### Finding the share of Mg replaced by Nb at which MgO (rock salt) reaches a target gap between filled and empty levels

Using HSEsol in the unnamed code, we search for the share of Mg replaced by Nb at which the gap between filled and empty levels of MgO (rock salt) equals 1.968 eV within 0.030 eV. Before these calculations, all structures were relaxed with HSE06. The available runs cover 0, 3.7, 6.25 and 12.5 %, and no other settings.

Our first run is at 12.5 %. The result is 1.221 eV. With 6.25 %, the next run gives 1.877 eV. This is the only direction left, because the first run used the last setting at one end of the range and its value was too low. The direction was right, the step too small. At 3.7 %, further along, the result is 1.955 eV. This is within the tolerance, so the search ends here.